The question addressed was at which volume per atom the pressure of BiS (zinc blende) attains 1.9 GPa, within 0.2 GPa. It was answered by PBEsol calculations performed with the unnamed plane-wave code. No runs can be carried out except at 31.48, 31.904, 32.569, 33.234, 33.898 and 34.563 Å³.

The first run, at 32.569 Å³, gave 0.9 GPa.

A value that is too low has been obtained up to this point. Since a smaller volume means a higher pressure, the setting 31.48 Å³ is selected next, and the result is 2.7 GPa.

A straight line through the last two runs reaches the target at about 31.96 Å³. The nearest available setting, 31.904 Å³, was used next and gave 2.0 GPa.

This lies within the tolerance, and the search is ended.